## Pressure needed for a chosen density of states near the Fermi level in NaSr2OsS6 (Fm-3m)

I look for the pressure that gives NaSr2OsS6 (Fm-3m) a density of states near the Fermi level of 0.807 states/eV per atom, within 0.006 states/eV per atom. Method: PBEsol, run in Quantum ESPRESSO. My choice is limited to 0, 1.5, 3 and 6 GPa.

At 0 GPa the result is 0.877 states/eV per atom.

Since the first run sat at an extreme setting and gave too high a value, only one direction is left to search. The next run used 3 GPa. It gave 0.804 states/eV per atom. That meets the target of 0.807 states/eV per atom, and I end the search.